Volume per atom of LaSe (rock salt) as a function of share of La replaced by Y

The search described here concerns the share of La replaced by Y at which the volume per atom of LaSe (rock salt) attains 27.284 Å³, allowing a deviation of 0.200 Å³. It relies on calculations with PBEsol, run in VASP. For this purpose, computations are limited to the values 0, 25, 50, 75 and 100 %.

The starting point is 75 %, which gives 24.215 Å³. The value falls short of the target, but one run gives no indication of the direction to take. A second run at 50 % gives 25.295 Å³. The last two runs, joined by a straight line, indicate the target at roughly 4 %. The closest setting that can be used is 0 %, where the result is 27.252 Å³. With this result the target of 27.284 Å³ is met within the tolerance, and the search is complete.